Goal: among 11 sheets that contain bismuth, find one whose electron affinity is 4.56 eV within 0.03 eV. Method: LDA calculations in SIESTA, one candidate after another. The structures used here are not relaxed with the same method. They were relaxed earlier with PBE+D3(BJ). Earlier calculations give the band gap of each candidate, as listed below.

```
candidate            form  band gap (eV)
BiSb3Te3Se3      2 layers          0.402
Bi3SbTe3Se3      2 layers          0.396
BiSbTe2Se        3 layers          0.320
Bi2Te3           2 layers          0.559
Bi2Se3           3 layers          0.361
BiSbTe3          2 layers          0.460
Bi3SbTe6     single layer          0.902
Bi5SbTe9         2 layers          0.526
Bi2S2O       single layer          0.869
MnBi2Te4         2 layers          0.481
BiSbSe3      single layer          0.686
```

To decide which candidate to try, we use what is known about sheets that contain bismuth. Earlier results show that those with a larger band gap mostly have a smaller electron affinity.

First, Bi3SbTe3Se3 is calculated. The result is an electron affinity of 4.95 eV.

The result is above the target. The next choice is a crystal with a larger band gap: Bi2Te3, at 0.559 eV. It gives 4.68 eV.

Linear estimate: a band gap of about 0.631 eV. Nearest candidate left: BiSbSe3, with 0.686 eV. Result: 5.18 eV.

Against the expected tendency, BiSbSe3 moved the result away from the target. The band gap alone does not determine the outcome. The search goes on. To lower the result, we choose a larger band gap. The candidate Bi3SbTe6 (0.902 eV) gives 4.58 eV.

This result is within the tolerance, so this is the crystal being sought.